The question is which biaxial strain in the (0001) plane brings the maximum zone-centre phonon frequency without LO shift of InCuO2 (R-3m) to 664.7 cm⁻¹, within 0.7 cm⁻¹. Calculations with PBEsol in VASP answer it. Runs are possible only at -3, -2, -1 and 0 %.

The search starts at 0 %. The result is 655.5 cm⁻¹. The first setting lay at the edge of the range. The resulting value was too low. The search could only continue in one direction. It continued with -1 %. The value there is 659.2 cm⁻¹. The last step went the right way, but not far enough. The next run goes further, to -3 %. It gives 666.6 cm⁻¹. The target is bracketed by -3 % and -1 %. The setting -2 % sits between them and gives 663.1 cm⁻¹. No available setting hits 664.7 cm⁻¹ within the tolerance. The target lies between the results for -3 % and -2 %. The closest is -2 %, with 663.1 cm⁻¹. Interpolating linearly between -3 % and -2 % gives about -2.5 %.